The question was at which pressure the elastic constant C11 of ReO3 (ReO3 type) would be 870.14 GPa, with a tolerance of 7.00 GPa. It was answered by runs with PBEsol in VASP. Calculations could be carried out only at 5, 10, 15 and 20 GPa.

At 10 GPa, the starting point, the result was 770.89 GPa. The result was too low, and by itself it could not show the direction to take. A run at 15 GPa followed and gave 819.55 GPa.

The straight line through the two most recent results crossed the target near 20.2 GPa. At 20 GPa, the nearest available setting, the result was 867.03 GPa. With this value inside the tolerance, the search was complete after three runs.